The aim was to identify, among 11 crystals of space group R3, a crystal whose minimum direct gap is 4.72 eV to within 0.07 eV, with each candidate calculated in turn by AM05 in VASP 6.6.1. Earlier calculations provide the volume per atom for every candidate, as summarized below.

```
candidate,volume per atom (Å³)
NaNb2CuO6,11.38
HfZn2GeO6,10.66
NaNb2AgO6,12.04
TiCd2GeO6,11.71
LaAlGa2O6,10.81
YAlIn2O6,12.03
Li7TaO6,9.30
ScAlGa2O6,9.92
NaNb2HO6,11.99
NaLiNb2O6,11.45
AlGa2InO6,10.16
```

Since earlier results for crystals of space group R3 show that a larger volume per atom mostly goes with a smaller minimum direct gap, the candidates are chosen with this in mind.

1. A first calculation for HfZn2GeO6 gives 3.00 eV.
2. Being too low, this led us to a candidate with a smaller volume per atom, namely Li7TaO6 (9.30 Å³), for which the calculation gives 4.68 eV.

The search therefore ends with this crystal, which is the one that was sought.